At which thickness of a film with (110) faces does NiSi (Pmmn) attain a surface energy of 1.21 J/m² (tolerance 0.01 J/m²)? This is addressed with PBEsol calculations performed in VASP 6.6.1. Calculations are available only at the following settings: 4.4, 6.6, 8.8 and 11 Å.

An initial run at 8.8 Å gives 1.16 J/m². The result is below the target. A single run does not indicate the direction, so 4.4 Å is tested next, giving 1.23 J/m². The results at 4.4 Å and 8.8 Å bracket the target. A run at 6.6 Å, between them, yields 1.21 J/m². This agrees with the target within the tolerance. The search ends after three runs.